For AlGa6As5P2 (Cm), the strain along [100] under uniaxial stress giving a volume per atom of 22.713 Å³, with a tolerance of 0.007 Å³, was searched for. The calculations were carried out at the SevenNet-l3i5 level using SevenNet. Calculations can be performed only at the following settings: -1, -0.5, 0, +0.5 and +1 %.

Initially, -0.5 % was used, and 22.750 Å³ was obtained. A value that is too high has been obtained up to this point. Since stretching a crystal usually gives it more volume, the setting -1 % is selected next, and the result is 22.712 Å³. The tolerance is met, and the search is concluded with two runs in total. The setting at which exactly 22.713 Å³ would be obtained is estimated by interpolation at about -0.987 %.